We search 8 crystals of space group I4/mmm for one with a Young's modulus of 91 GPa, within 9 GPa. Each candidate is calculated separately with MACE-MPA-0 in MACE 0.3.16.

The table lists the mean nearest-neighbour distance of each candidate from earlier calculations.

| candidate | mean nearest-neighbour distance (Å) |
|---|---|
| Sc2AlN3 | 2.13 |
| Sn3Te2S | 3.00 |
| Ca5S4O | 2.65 |
| Ca4ZnO5 | 2.27 |
| Zr2MoN3 | 2.23 |
| MnCo5Ni2 | 2.50 |
| Rb2K2Br2O | 2.91 |
| Sn5Te4Se | 3.12 |

Earlier results for crystals of space group I4/mmm show that a larger mean nearest-neighbour distance mostly goes with a lower Young's modulus. This guides the choice.

We start with Zr2MoN3, which gives 271 GPa. Above target. Rb2K2Br2O has a larger mean nearest-neighbour distance, 2.91 Å, and gives 19 GPa. From the last two results, a straight line gives about 2.72 Å for the mean nearest-neighbour distance. We take Ca5S4O (2.65 Å) and get 96 GPa. This crystal fits, and the search is done after three runs.